Problem: find the share of Te replaced by S for which the calculated density of states near the Fermi level of Hf3Te2 (I4/mmm) lies within 0.003 states/eV per atom of 0.478 states/eV per atom. Method: r2SCAN+D3(BJ), in the unnamed code. Only the following settings are available for runs: 0, 5.56, 10 and 25 %.

The first run, at 5.56 %, gives 0.486 states/eV per atom.

This is too high, and one run cannot tell us which way to go. A second run at 10 % gives 0.479 states/eV per atom. This result is close enough to the target of 0.478 states/eV per atom, and we stop here after two runs.